**Band gap of AgBr (rock salt) as a function of share of Ag replaced by K**

Which share of Ag replaced by K brings the band gap of AgBr (rock salt) to 2.400 eV? We accept results within 0.100 eV. Each run is done with GPAW at the HSE06@PBE level. All calculations start from structures relaxed with PBEsol. Runs are only possible at 0, 25, 50, 75 and 100 %.

At 0 %, the first calculation gives 1.939 eV. The opening run used one end of the settings. Its value is below what we want. Only the settings on one side can help now. With 25 %, the result is 2.067 eV. From a linear estimate, the target lies at about 90 %. We pick 100 %, the nearest available setting, and get 5.588 eV. The target lies between the results at 25 % and 100 %. So the next run is at 75 %, between them. It gives 2.749 eV. The runs at 25 % and 75 % lie on either side of the target. A run at 50 %, between them, gives 2.338 eV. That is close enough to 2.400 eV. We stop after five runs.